This section determines the biaxial strain in the (001) plane at which ErNiSb (half-Heusler) attains a density of 9.544 g/cm³, with a tolerance of 0.020 g/cm³. All runs use PBEsol in VASP. Runs are possible at -2.25, -1.5, -0.75 and 0 % and at no other setting.

Starting at 0 %, we obtain 9.428 g/cm³. The current value is too low. Since stretching a crystal usually lowers its density, the setting should move accordingly. The next run uses -0.75 %. Its value is 9.537 g/cm³. This meets the target of 9.544 g/cm³ within the tolerance. The search stops after two runs.